This search looked for the biaxial strain in the (001) plane that brought the mean nearest-neighbour distance of Si2GeSn (P-4m2) to 2.4578 Å, within 0.0008 Å, using r2SCAN calculations in VASP. The calculations could be set up only at the following settings: -1.5, -1, -0.5 and 0 %.

At -0.5 %, the first result was 2.4684 Å.
The value so far was too high. Since stretching a crystal usually moves its atoms apart, the next run used -1 %, which gave 2.4628 Å.
A straight line through the last two runs reached the target at about -1.45 %. The nearest available setting was -1.5 %, which gave 2.4574 Å.
This met the target within the tolerance. In all, three runs were made.

The table below lists all runs described above, in the order in which they were made.

| strain (%) | mean nearest-neighbour distance (Å) |
|---|---|
| -0.5 | 2.4684 |
| -1 | 2.4628 |
| -1.5 | 2.4574 |